Goal for ZrS3 (P2_1/m): find the strain along [100] under uniaxial stress that gives a uniaxial stress of 1.7 GPa, to within 0.2 GPa. Runs are done in VASP at the HSE06+D3 level. Calculations are limited to -2, -1, +1 and +2 %.

First run at -2 %: -2.3 GPa. So far the value is too low. Known from physics: more stretching needs more tensile stress. Next run uses -1 % and gives -1.1 GPa. Straight-line estimate: +1.3 %. The run at +1 %, nearest to it, yields 1.0 GPa. Drawing a straight line through the two latest results points to roughly +1.7 %. At +2 %, the nearest setting, the value is 1.8 GPa. This meets the target of 1.7 GPa. Search ends.

All runs described above are listed below in the order they were made.

| strain (%) | uniaxial stress (GPa) |
|---|---|
| -2 | -2.3 |
| -1 | -1.1 |
| 1 | 1.0 |
| 2 | 1.8 |